The question for Cd3Hg2Te3S2 (Cm) is at which biaxial strain in the (001) plane its density reaches 6.66 g/cm³, within 0.02 g/cm³. We answer it with Stillinger-Weber calculations in LAMMPS 22 Jul 2025. We cannot choose the setting freely, because runs are possible only at -3, -1.5, 0, +1.5 and +3 %.

The search begins at 0 %, where the value is 6.56 g/cm³. Our current result is too low. We know from physics that stretching a crystal usually lowers its density. This points to -3 % as the next setting, and the calculation gives 6.76 g/cm³. A straight line through the last two runs reaches the target at about -1.5 %. The nearest setting available is -1.5 %, which gives 6.66 g/cm³. With this value inside the tolerance, the search is complete after three runs.

The following table summarises the runs made, keeping the order in which they were done.

| strain (%) | density (g/cm³) |
|---|---|
| 0 | 6.56 |
| -3 | 6.76 |
| -1.5 | 6.66 |